Which of 13 crystals of space group R3m has a formation energy of -0.7954 eV/atom, within 0.0700 eV/atom? We calculate the formation energy for one candidate at a time with PBEsol in VASP 6.6.1. We already know the mean atomic mass of each candidate. The values follow.

| candidate | mean atomic mass (u) |
|---|---|
| AlIn3BiAs3 | 100.6 |
| BePbAs2 | 91.5 |
| YSc3Al3N7 | 28.8 |
| Al4Sb3As | 68.5 |
| CdHg6Te4Se3 | 147.4 |
| Ti2NiPtGe2 | 82.5 |
| Al3GaAs3P | 50.8 |
| MgMnSeS | 47.6 |
| BaCO3 | 39.5 |
| Zn3Cd2Te5 | 105.9 |
| Si4Ge7Sn3 | 69.8 |
| AlB4P5 | 22.5 |
| In5BiSb3P | 117.9 |

For crystals of space group R3m, earlier results indicate that the mean atomic mass and the formation energy mostly rise together. The search therefore picks candidates by their mean atomic mass. First, we calculate In5BiSb3P and obtain -0.0326 eV/atom. The result lies above the target. We move to a lower mean atomic mass and take Ti2NiPtGe2 (82.5 u), which yields -0.7971 eV/atom. That identifies the crystal in question, which ends the search after two runs.